# Which of the crystals that contain silicon has the wanted Debye temperature

The task is to find, among 10 crystals that contain silicon, one whose Debye temperature is 1156.93 K to within 30.00 K. Each candidate is calculated separately with vdW-DF-cx in SIESTA. The mean atomic mass of every candidate is already known and is listed below.

| candidate | structure | mean atomic mass (u) |
|---|---|---|
| CaSiF6 | Fm-3m | 23 |
| BaAlSiH | P3m1 | 48 |
| SiC | zinc blende | 20 |
| HfPtSi | half-Heusler | 134 |
| SiC | P6_3mc | 20 |
| HfSiC2 | P-4m2 | 58 |
| In2CdSiAs4 | I-42m | 84 |
| HfNiSi | half-Heusler | 88 |
| SiSnC2 | P-4m2 | 43 |
| Mg2Si | antifluorite | 26 |

The choice is guided by earlier results for crystals that contain silicon, in which a higher mean atomic mass mostly comes with a lower Debye temperature.

The search starts with SiSnC2, which gives 652.74 K. Too low. A lower mean atomic mass should help, so the next candidate is SiC (zinc blende), with a mean atomic mass of 20 u. It gives 1149.33 K. Its value matches the target of 1156.93 K within the tolerance, and the search stops after two runs.